Our goal is a band gap of 3.9 eV, within 0.1 eV, among 10 crystals that contain nitrogen. We run LDA in FLEUR MaX-R8.1 on one candidate at a time. The geometries come from an earlier relaxation with PBEsol.

The following table gives the known mean atomic mass for each candidate.

| candidate | structure | mean atomic mass (u) |
|---|---|---|
| NbGaN2 | P3m1 | 47.66 |
| Mo2N | I4_1/amd | 68.64 |
| Zr3Hf3C2N2 | R3 | 86.12 |
| Y2AlGaN4 | P2/m | 41.32 |
| Si3N4 | I-43d | 20.04 |
| Ge3N4 | Fd-3m | 39.13 |
| Sc2AlInN4 | I-4m2 | 35.97 |
| ZnGeN2 | R-3m | 41.51 |
| TiSi5N8 | F-43m | 21.45 |
| NbMoCN | P4/mmm | 53.72 |

Among crystals that contain nitrogen, a higher mean atomic mass mostly goes with a smaller band gap, according to earlier results. That helps us decide which candidate to try.

1. The first candidate is Ge3N4, and its band gap comes out as 2.1 eV.
2. We are below the target. The next crystal, Si3N4, has a lower mean atomic mass (20.04 u) and gives 3.9 eV.

This is the crystal we were looking for, so the search stops here.